Matching a specified band gap among crystals that contain aluminium

The question is which of 10 crystals that contain aluminium has a band gap equal to 5.76 eV to within 0.07 eV. Candidates are calculated one after another with PBE, using VASP. For each candidate, the mean nearest-neighbour distance from earlier calculations is as follows.

\begin{tabular}{lrr}
\hline
candidate & structure & mean nearest-neighbour distance (Å) \\
\hline
Al2SbAs & Pmc2\_1 & 2.54 \\
Sc2AlIn2N5 & R3m & 2.23 \\
LiAlO2 & I4\_1/amd & 1.91 \\
Al6SbAs4P & R3 & 2.46 \\
Y4AlInN6 & Pmmn & 2.33 \\
Al4In & I4/mmm & 2.88 \\
YScAl2Ga2N6 & Pmm2 & 2.09 \\
La3Al & P6\_3/mmc & 3.31 \\
Al2Co2Pt & I4/mmm & 2.51 \\
Mn6AlSi & Pm-3 & 2.27 \\
\hline
\end{tabular}

Selection rule, valid for crystals that contain aluminium: a larger mean nearest-neighbour distance mostly indicates a smaller band gap, according to earlier results.

Run 1, Mn6AlSi: 0.00 eV.

Below target. Selecting a smaller mean nearest-neighbour distance: YScAl2Ga2N6, mean nearest-neighbour distance 2.09 Å, result 1.49 eV.

Since the value falls short of the target, the search moves to a smaller mean nearest-neighbour distance. LiAlO2, at 1.91 Å, gives 5.75 eV.

The search is complete: the crystal sought has been identified after three runs.